We search 10 crystals that contain indium for an elastic constant C12 of 90 GPa within 5 GPa, computing one candidate at a time with MACE-MPA-0+D3(BJ) in MACE.

We start from known values. The next table gives the formation energy of each candidate from earlier work.

| candidate | structure | formation energy (eV/atom) |
|---|---|---|
| Al6In2Te2Se3S3 | P3m1 | -0.545 |
| Sc2GaInO6 | P-6m2 | -2.758 |
| Sc2Al2InN5 | I4/mmm | -1.278 |
| Sc2Al2InN5 | R3m | -1.282 |
| AlIn2AsP2 | P3m1 | -0.253 |
| Sc2AlInO6 | R3 | -3.095 |
| GaInSeS | P-6m2 | -0.565 |
| Ga2In2Bi3As | R3m | 0.028 |
| Sc2GaInO6 | R3 | -2.821 |
| ScGa2InO6 | R3 | -2.397 |

Among crystals that contain indium, those with a higher formation energy mostly have a lower elastic constant C12 in earlier results, and this guides our choice. You start with ScGa2InO6, which gives 152 GPa. The value is too high. Next is Sc2Al2InN5 (I4/mmm), whose formation energy of -1.278 eV/atom is higher, and the result is 90 GPa. The value is close enough to 90 GPa, so this crystal is the answer.